### Tuning the volume per atom of SiC3 (P-4m2) by biaxial strain in the (001) plane

To find the biaxial strain in the (001) plane at which SiC3 (P-4m2) had a volume per atom of 8.526 Å³, within 0.020 Å³, a series of GFN1-xTB calculations was run in tblite 0.8.0. The calculations were restricted to the settings 0, +1.5, +3 and +4.5 %, and no other values were accessible.

At 0 %, the first run gave 8.207 Å³. At this stage the result was too low. It is known that stretching a crystal usually gives it more volume, so the search moved to +3 %. There the value was 8.534 Å³. This met the target within the tolerance, which concluded the search. An interpolation between the runs placed exactly 8.526 Å³ at about +2.93 %.